To find which of 10 crystals of three elements comes within 5.0 cm⁻¹ of a minimum optical phonon frequency of 124.6 cm⁻¹, I ran PBEsol in VASP 6.6.1 for one candidate at a time.

Below is the bulk modulus of each candidate, taken from earlier calculations.

```
candidate,structure,bulk modulus (GPa)
CdGeP2,I-42d,73.42
In3As2N,I-4m2,71.99
Co2NF,P-4m2,163.35
Hf3TiC4,Pm-3m,254.35
SrAl2As2,P6_3/mmc,59.31
TiCoCu2,P4mm,174.97
LiIn2Pd,Heusler,82.32
GaIn4Sb5,Imm2,44.11
Sc2CoSn,P4/mmm,91.80
Sr2AsBr,R-3m,30.39
```

Among crystals of three elements, a higher bulk modulus has mostly gone with a higher minimum optical phonon frequency in earlier results. That guided the choice here.

The first candidate is Sc2CoSn, with a minimum optical phonon frequency of 94.5 cm⁻¹. The value is too low, so a higher bulk modulus is needed. Co2NF, at 163.35 GPa, gives 121.7 cm⁻¹. That meets the target of 124.6 cm⁻¹, and the search stops after two runs.